Which of 10 crystals of space group C222 that contain oxygen has a mean nearest-neighbour distance of 1.49 Å, to within 0.02 Å? We calculate the mean nearest-neighbour distance one candidate at a time with PBEsol in the unnamed code.

Each candidate's mean atomic mass is available in advance, as listed below.

```
candidate,mean atomic mass (u)
ZrSi4GeO12,26.0
HfTiGe2O8,41.6
Hf2TiVO8,48.6
TiSi2O6,22.2
Si2CO6,18.2
SnC2O6,26.5
HfSn3O8,55.2
ZrHfMo2O8,49.1
Hf2TiGeO8,50.5
ZrHf2TiO8,52.0
```

Earlier results for crystals of space group C222 that contain oxygen show that those with a higher mean atomic mass mostly have a larger mean nearest-neighbour distance. This guides the choice of candidates. The first candidate is ZrHfMo2O8, and its mean nearest-neighbour distance comes out as 2.02 Å. This is too high, so we go to a crystal with a lower mean atomic mass: Si2CO6, whose mean atomic mass is 18.2 u. It gives 1.48 Å. The search ends here, since this crystal is the one sought.